Volume per atom of Al2GaInAs3P (Pm) as a function of biaxial strain in the (001) plane

We search for the biaxial strain in the (001) plane that brings the volume per atom of Al2GaInAs3P (Pm) to 22.85 Å³ within 0.02 Å³, using PET-OMAD-S+D3(BJ) in UPET. We can run calculations only at 0, +0.5, +1 and +1.5 %.

Starting at +1 %, the result is 22.99 Å³. The current result is too high, and stretching a crystal usually gives it more volume. The search therefore tries 0 % next and obtains 22.70 Å³.

The linear estimate from the last two runs puts the target near +0.52 %. We run the closest setting, +0.5 %, and get 22.84 Å³. This lies within the tolerance around the target of 22.85 Å³, so the search stops after three runs.

All runs described so far appear in the table below in the order they were made.

```
strain (%),volume per atom (Å³)
1,22.99
0,22.70
0.5,22.84
```